# Finding the biaxial strain in the (001) plane at which MgZnO2 (Pm) reaches a given volume per atom

In this exercise we look for the biaxial strain in the (001) plane at which MgZnO2 (Pm) has a volume per atom of 9.96 Å³, within 0.01 Å³. The calculations are done with PBE in VASP. The setting cannot be varied freely here, because results can be obtained at -1, -0.5, 0, +0.5 and +1 % and at no other values.

Our first run is made at 0 %, and it gives 9.89 Å³. At this stage the value is too low. It is known that stretching a crystal usually gives it more volume, and so the setting +0.5 % should bring the value closer to the target. The run gives 9.97 Å³. The result lies within the tolerance, and the search for 9.96 Å³ is complete after two runs.